## Which of the crystals that contain oxygen has the Debye temperature we want?

Which of 9 crystals that contain oxygen has a Debye temperature of 646.9 K, within 9.0 K? I calculate the Debye temperature with LAK in VASP, one candidate at a time.

Before starting, I list the volume per atom of the candidates, which earlier calculations have already provided.

```json
[
  {"candidate": "NiO (rock salt)", "volume per atom (Å³)": 9.522},
  {"candidate": "SrPbO3 (cubic perovskite)", "volume per atom (Å³)": 15.645},
  {"candidate": "TiGeO3 (cubic perovskite)", "volume per atom (Å³)": 11.870},
  {"candidate": "ZnO (rock salt)", "volume per atom (Å³)": 10.112},
  {"candidate": "HfPbO3 (cubic perovskite)", "volume per atom (Å³)": 14.258},
  {"candidate": "Zr3GeO8 (P-43m)", "volume per atom (Å³)": 11.143},
  {"candidate": "YNbO4 (Cmmm)", "volume per atom (Å³)": 13.543},
  {"candidate": "KTaO3 (cubic perovskite)", "volume per atom (Å³)": 12.924},
  {"candidate": "ZrGeO3 (cubic perovskite)", "volume per atom (Å³)": 14.301}
]
```

Among crystals that contain oxygen, earlier results show that a larger volume per atom mostly comes with a lower Debye temperature. So I use the volume per atom to decide which candidate to try.

The first candidate is HfPbO3, and its Debye temperature comes out as 419.6 K. I need a higher value, so I go to a crystal with a smaller volume per atom. For NiO, with 9.522 Å³, I get 647.5 K. This is the crystal I was looking for, so the search ends after two runs.